Which of the crystals that contain tungsten has the wanted density

Goal: a density of 7.6 g/cm³, within 0.3 g/cm³. Candidates: 8 crystals that contain tungsten. Method: r2SCAN in VASP, one candidate per run. Each candidate's mean atomic mass is known in advance. It is given below.

```
candidate     structure  mean atomic mass (u)
HfGa6W             C2/m                 97.58
AlW2C              R-3m                101.67
Nb2PtIrW2Mo2         P1                141.59
Hf2TaW2C5          C2/m                 96.57
ZrWSi2           Pmc2_1                 82.81
TiAl6W             Cmmm                 49.20
Ba2WPbO6           I4/m                 76.17
WS2               Fd-3m                 82.65
```

Among crystals that contain tungsten, earlier results link mean atomic mass and density. A higher mean atomic mass mostly means a higher density. We pick candidates on that basis.

First candidate: TiAl6W. Result: 5.4 g/cm³.

Too low. Next is Ba2WPbO6, whose mean atomic mass is higher (76.17 u). The result is 7.8 g/cm³.

The result meets 7.6 g/cm³. This is the crystal we sought, found after two runs.